## Search over biaxial strain in the (001) plane for a target strain normal to the plane of MnS (rock salt)

This search looks for the biaxial strain in the (001) plane at which MnS (rock salt) reaches a strain normal to the plane of -0.92 %, within 0.09 %. I ran the calculations with rev-vdW-DF2 in VASP 6.6.1. I can only run calculations at the following settings: -2.4, -1.2, +1.2 and +2.4 %.

I began with a run at +1.2 %, which gave -0.48 %. At this point the result is too high. I know that a crystal that is stretched in a plane usually gets thinner across it, so the next setting to try is +2.4 %. It gave -0.91 %. The result lies within the tolerance of the target, so no further runs are needed.